The goal is to find the biaxial strain in the (0001) plane at which the minimum direct gap of RbKAl2Ge2O8 (P3) comes to 3.62 eV, give or take 0.02 eV. The tool for this is PBE, run in GPAW 26.7.0. The calculations could be run only at 0, +1, +2 and +3 %.

The first run, at 0 %, gives 3.73 eV. The first result, from an end of the range, was too high. All remaining settings lie on one side of it. The next choice is +2 %. That run returns 3.57 eV. The last two runs define a straight line. It hits the target at roughly +1.4 %. At +1 %, the nearest setting, the value is 3.65 eV. The target of 3.62 eV sits between two neighbouring settings, +1 % and +2 %. Both results stay outside the tolerance. So the search ends without a hit. The closest result belongs to +1 %: 3.65 eV. A straight line between the two points meets the target at about +1.4 %.

The table below lists every run described above, in the order in which it was made.

| strain (%) | minimum direct gap (eV) |
|---|---|
| 0 | 3.73 |
| 2 | 3.57 |
| 1 | 3.65 |